### Looking for a target effective hole mass among crystals that contain gallium

Goal: among 13 crystals that contain gallium, find one whose effective hole mass is 0.120 mₑ, allowing 0.020 mₑ either way. We run LDA in GPAW 26.7.0 for one candidate at a time. The table below lists the band gap for each candidate, as found in earlier calculations.

```
candidate           band gap (eV)
AlGa3P4 (Amm2)               1.43
GaCu2BSe4 (I-4)              1.00
Al2GaP3 (I-4m2)              1.44
Al4GaIn3As8 (Amm2)           0.78
Al2GaAs3 (Cmc2_1)            1.23
GaSe (R3m)                   0.75
GaTlF4 (I-4m2)               3.28
AgGaS2 (I-42d)               0.83
Al5GaP2N4 (P31m)             1.00
Ga2TeSe (P6_3mc)             0.30
Ga2HgS4 (I-4)                1.60
Ga2CdTe4 (I-4)               1.02
Al3Ga5Se8 (P3m1)             0.81
```

To choose among the candidates, we lean on earlier results for crystals that contain gallium. In those, a larger band gap mostly came with a larger effective hole mass.

1. Our first calculation is for GaTlF4. The result is 1.033 mₑ.
2. Too high, so the next candidate should have a smaller band gap. We take GaSe (0.75 eV) and get 0.182 mₑ.
3. The result is above the target, so we move to a smaller band gap and try Ga2TeSe, at 0.30 eV. It gives 0.129 mₑ.

This crystal meets the target of 0.120 mₑ within the tolerance, and the search ends.